Determination of the thickness of a film with (110) faces at which BC2N (P222_1) attains a prescribed electron affinity

The following question is considered: at which thickness of a film with (110) faces is an electron affinity of 5.179 eV obtained for BC2N (P222_1), within 0.010 eV? It is answered by calculations with PBEsol in CP2K. The settings open to calculation are restricted to 5.1, 7.7, 10.2 and 12.8 Å.

The search is begun at 12.8 Å, where 5.203 eV is obtained.

A value that is too high was obtained in the first run, which used the end point of the range of settings. The remaining settings all lie on one side of it, and 10.2 Å is taken next. It gives 5.177 eV.

This value lies within the tolerance of the target, so the search is concluded after two runs.